Calculations with the unnamed code, using PBE, are performed candidate by candidate in order to find which of 11 crystals of space group Pm has a minimum optical phonon frequency of 57.63 cm⁻¹, within 2.00 cm⁻¹.

Previous calculations provide the bulk modulus for all of the candidates. These values are given below.

| candidate | bulk modulus (GPa) |
|---|---|
| Al4SbAsP2 | 67.47 |
| KNaH2S2 | 9.56 |
| Ge5SnN8 | 142.97 |
| Mg2ZnCdTe4 | 35.92 |
| Mg2ZnCdSe4 | 47.02 |
| Mg2ZnCdS4 | 57.33 |
| La2YAlO6 | 90.41 |
| Al3SbAs2 | 59.84 |
| AlGa2As2N | 79.88 |
| La2YScO6 | 57.59 |
| CaZn3O4 | 108.44 |

Earlier results for crystals of space group Pm show that those with a higher bulk modulus mostly have a higher minimum optical phonon frequency, and this guides the choice of candidate.

We begin with Mg2ZnCdSe4, which gives 41.90 cm⁻¹. This is too low, so a crystal with a higher bulk modulus is taken next: AlGa2As2N, whose bulk modulus is 79.88 GPa. It gives 60.75 cm⁻¹. On a linear estimate from the last two results, the target corresponds to a bulk modulus of roughly 74.44 GPa. The closest remaining candidate is Al4SbAsP2, at 67.47 GPa, which yields 57.48 cm⁻¹. This is the crystal that was sought, and the search ends after three runs.